We search 9 crystals that contain cadmium for a density of 4.7 g/cm³, within 0.1 g/cm³, calculating one candidate after another with PET-MAD-S 1.6 as implemented in UPET.

The candidates and their known mean atomic mass are as follows.

```
candidate     structure  mean atomic mass (u)
K2CdSiS4          I-42m                  43.4
K6CdTe4          P6_3mc                  77.9
MgCd2SeS2          Imm2                  65.4
Al3InCd2Se8          C2                  75.2
Zn3Cd4Te7          Imm2                 109.9
CdCO3              R-3c                  34.5
Cd2TeSe           P-3m1                 107.8
ZnCd2Se3          I-4m2                  87.9
Cd4Hg2Te4SeS         C2                 122.7
```

The choice is guided by earlier results for crystals that contain cadmium: those whose mean atomic mass is higher mostly have a density that is higher.

Starting with Cd4Hg2Te4SeS, the calculation gives 6.3 g/cm³.

Since the result is above the target, the next candidate should have a lower mean atomic mass. We pick ZnCd2Se3 (87.9 u), which gives 5.5 g/cm³.

A straight line through the last two results puts the target at a mean atomic mass of about 53.1 u. Of the remaining candidates, K2CdSiS4 (43.4 u) comes closest, and it gives 2.6 g/cm³.

A linear estimate from the last two results points to a mean atomic mass near 75.6 u. The nearest remaining candidate is Al3InCd2Se8, at 75.2 u, which yields 4.7 g/cm³.

That makes it the crystal the search was after, and it ends after four runs.